Strain along [100] under uniaxial stress required for a target minimum direct gap in Si2GeSnO8 (Cmm2)

Task: find the strain along [100] under uniaxial stress at which the minimum direct gap of Si2GeSnO8 (Cmm2) reaches 4.083 eV, within 0.010 eV. Calculations with HSE06@PBE in GPAW answer this. Structural relaxation was done separately, with PBE, before these runs. Only the following settings are available for runs: -3, -2, -1 and 0 %.

At -3 %, the result is 4.183 eV. The first run already used a setting at the end of the range, and its value came out too high. That leaves only the settings on one side of it, so the next run uses -2 %. It gives 4.113 eV. The last step went the right way but not far enough. The next run, at -1 %, gives 4.046 eV. Look at -2 % and -1 %. No other setting lies between them. The target of 4.083 eV falls between their results. But both results miss the tolerance. So the search ends with -2 % as the closest, at 4.113 eV. Drawing a straight line between the two results gives about -1.6 %.